Target: a volume per atom of 11.729 Å³ (tolerance 0.009 Å³) for Sc2O3 (R-3c), adjusted through the strain along [1-100] under uniaxial stress. Method: rigid-ion Morse, LAMMPS. Within this data set, the setting takes the values -3, -2, -1 and 0 % only.

The initial calculation at -1 % yields 11.701 Å³. Because stretching a crystal usually gives it more volume and the present value is too low, setting 0 % was taken next. It gave 11.744 Å³. Between the adjacent settings -1 % and 0 % the result passes the target of 11.729 Å³, but at neither setting is it within the tolerance. The best available setting is 0 % (11.744 Å³). Interpolating linearly gives approximately -0.3 %.